# Screening crystals that contain oxygen by density

Target: density of 5.77 g/cm³, tolerance 0.10 g/cm³, among 15 crystals that contain oxygen. Density is computed per candidate, using PBEsol in VASP.

The table lists the known mean atomic mass of each candidate.

```
candidate,mean atomic mass (u)
CuO (P4_2/mmc),39.77
CoNiO2 (P4/mmm),37.41
La2SbO2 (I4/mmm),86.32
CoPdO2 (R-3m),49.34
MnO2 (P4_2/mnm),28.98
K8Ta5Nb3O24 (Cm),47.01
NiO (P4_2/mnm),37.35
ZnO (P6_3/mmc),40.69
BaO (NiAs type),76.66
K4TaNb3O12 (Cmmm),40.40
SnO2 (C2/m),50.24
MgO (P-3m1),20.15
Ti8N5O3 (R-3m),31.31
MnO2 (rutile),28.98
Ag5Pb2O6 (P-31m),80.75
```

Guide for the selection: in earlier results for crystals that contain oxygen, mean atomic masses and densities mostly rise together.

Starting point Ag5Pb2O6, result 8.96 g/cm³. The result is above target, so MnO2 (P4_2/mnm), with a lower mean atomic mass of 28.98 u, is next. It gives 4.67 g/cm³. Straight-line estimate for mean atomic mass: 42.25 u. Of the remaining crystals, ZnO (40.69 u) comes closest. Result 5.94 g/cm³. Line through the last two results: mean atomic mass ≈ 39.12 u. Nearest candidate left is CuO at 39.77 u. It gives 6.17 g/cm³. The result for CuO moved away from the target, against the rule of thumb. Mean atomic mass is not all that counts. Result too high. Next candidate Ti8N5O3, mean atomic mass 31.31 u, lower than before. Result 5.50 g/cm³. The last two points, joined by a straight line, reach the target at mean atomic mass ≈ 34.72 u. Next NiO (37.35 u): 5.74 g/cm³. Target met. This crystal ends the search after six runs.